At which strain along [001] under uniaxial stress does the mean nearest-neighbour distance of BiO2 (P4_2/mnm) reach 2.254 Å, within 0.001 Å? We answer this with PET-OMat-S calculations in UPET 0.3.1. We pick the answer from 0, +1.2, +2.4 and +3.6 %, because those are the only settings we can run.

The first run, at 0 %, gives 2.261 Å. We begin at the edge of the range and get a value that is too high. This leaves one direction open, so we continue with +1.2 % and obtain 2.258 Å. The linear estimate from the last two runs points to about +2.8 %, so we run the nearest setting, +2.4 %, and get 2.254 Å. This meets the target of 2.254 Å: +2.4 % gives 2.254 Å, after three runs in all.